Target band gap for CsSrCl3 (P1): a scan over share of Cl replaced by I

At which share of Cl replaced by I does CsSrCl3 (P1) have a band gap of 5.0 eV, to within 0.1 eV? We address this with PBE calculations in GPAW. Only the settings 0, 33.3, 66.7 and 100 % were available for the runs.

We begin at 100 %. The result is 3.7 eV. Since the first setting lies at one end of the range, a result that is too low leaves only one side open. The search moves to 33.3 %. This run gives 4.4 eV.

The target has not yet been reached in this direction. We go on to 0 %. The result is 5.0 eV. This is close enough to the target value of 5.0 eV. The search therefore ends.